The aim of this part of the work was to locate the strain along [1-100] under uniaxial stress for which the volume per atom of Ba2TlPCl2 (P-6m2) equals 35.072 Å³ within a tolerance of 0.010 Å³. The calculations were carried out with rev-vdW-DF2 in CP2K. Since runs are possible only at -2.25, -1.5, -0.75 and 0 %, the answer is restricted to these values.

The search started from 0 %, which gives a value of 35.169 Å³. It is known that stretching a crystal usually gives it more volume. As the current result was too high, this pointed to −1.5 % as the next setting, and the run there gave 34.967 Å³. The straight line defined by the last two results crosses the target at approximately −0.72 %, so the next run was made at −0.75 %, the nearest available setting. It yields 35.065 Å³. This value lies within the tolerance, so the search was complete after three runs.